We want the density of LaPd5 (P6/mmm) to come to 9.711 g/cm³, within 0.030 g/cm³, and ask which biaxial strain in the (0001) plane achieves this. The answer comes from PBE calculations in VASP. Only the settings -3, -1.5, 0, +1.5 and +3 % are open to calculation, and no values in between can be tried.

We begin at 0 % and obtain 9.863 g/cm³. So far the value is too high. Physics gives a clear hint here: stretching a crystal usually lowers its density. Following that hint, we move to +1.5 % and obtain 9.700 g/cm³. This meets the tolerance, and no further runs are needed.